The task in this entry is to find the biaxial strain in the (001) plane at which the maximum zone-centre phonon frequency without LO shift of ZrRu (CsCl type) comes to 183 cm⁻¹, with a tolerance of 1 cm⁻¹. I use PBEsol in Quantum ESPRESSO. The available settings are limited to -1.2, 0, +1.2 and +2.4 %. No other settings can be run.

A first calculation at 0 % yields 190 cm⁻¹. That is too high, and one run does not show which way to go, so I make a second run at -1.2 %. It gives 197 cm⁻¹. A straight line through the last two runs reaches the target at about +1.2 %. The nearest setting available is +1.2 %, which gives 183 cm⁻¹. This meets the target of 183 cm⁻¹ within the tolerance, so no further run is needed.